Of 8 crystals that contain chromium, which reaches a formation energy of −0.7902 eV/atom, within 0.0300 eV/atom? Calculations with PBEsol in the unnamed plane-wave code answer this, one candidate at a time. The following table gives the known mean atomic mass of each candidate.

```
candidate  structure  mean atomic mass (u)
Cr3Pt2W3         R32                   137
ZrCrMoN3        Imm2                    47
Cr2PtW          Ama2                   121
CrPt2W5        P-4m2                   170
Cr3Se4           P-1                    67
Cr3Pt          Pm-3n                    88
TiCr3N4        Pm-3m                    32
Ti3CrN4        Pm-3m                    31
```

Among crystals that contain chromium, those with a higher mean atomic mass have mostly had a higher formation energy in earlier results, and the search uses this.

Cr2PtW is calculated first and gives −0.0061 eV/atom. This is too high, so the next candidate has a lower mean atomic mass: ZrCrMoN3, with 47 u. It gives −0.7922 eV/atom. That is close enough to the target, and this crystal is the one looked for.